Calculations with LDA in CP2K 2026.2 are used to find, among 8 crystals of space group P3m1 that contain carbon, one with a transverse speed of sound of 3.19 km/s within 0.08 km/s. Each calculation treats a single candidate. For each candidate, the table below gives the volume per atom obtained in previous calculations.

\begin{tabular}{lr}
\hline
candidate & volume per atom (Å³) \\
\hline
Si3Sn2C & 19.974 \\
GeC & 11.431 \\
SiSnC2 & 12.611 \\
SiGePbC & 18.632 \\
Si5C & 16.145 \\
Si3C & 14.147 \\
Ge3C & 16.245 \\
GeSn2C & 20.762 \\
\hline
\end{tabular}

The selection relies on a trend found earlier for crystals of space group P3m1 that contain carbon: a larger volume per atom mostly accompanies a lower transverse speed of sound.

The search begins with GeC. Its transverse speed of sound is 5.25 km/s. Too high a result calls for a larger volume per atom. The candidate SiGePbC, at 18.632 Å³, gives 2.90 km/s. Since the value is too low, the search moves to a smaller volume per atom and takes Ge3C (16.245 Å³), which yields 3.22 km/s. The crystal thus meets the target of 3.19 km/s, and no further candidate is examined.